## Searching crystals that contain platinum for a given net spin moment per atom

Among 12 crystals that contain platinum, one is wanted with a net spin moment per atom of 5.0 μB, give or take 0.1 μB. The net spin moment per atom comes from PBE+U calculations in VASP, run for one candidate at a time. Here are the candidates together with their volume per atom, as found in earlier calculations.

```
candidate	structure	volume per atom (Å³)
Gd2Pt2O7	Fd-3m	12.7
EuPt2Sn3	Cmcm	22.9
GdIn7Pt2	I4/mmm	23.7
MnNiPt2O6	Pbam	11.3
GdAlPt	Pnma	20.3
Gd4ZnPt	F-43m	27.0
Eu2In16NiPt6	Cmmm	22.7
EuPt4Ge12	Im-3	19.7
Eu2In16Pt3Rh4	Cmmm	22.6
Ca2GdPt3As3	I4_1md	21.8
LiFePtF6	P-31c	12.3
Gd2Al12Pt	P4/nbm	19.5
```

The choice here is guided by earlier results for crystals that contain platinum, where a larger volume per atom has mostly come with a larger net spin moment per atom.

A first calculation for GdAlPt yields a net spin moment per atom of 2.4 μB. Since the result is below the target, a crystal with a larger volume per atom comes next. Gd4ZnPt, at 27.0 Å³, gives 5.0 μB. This is the crystal that was being looked for, so the search ends here.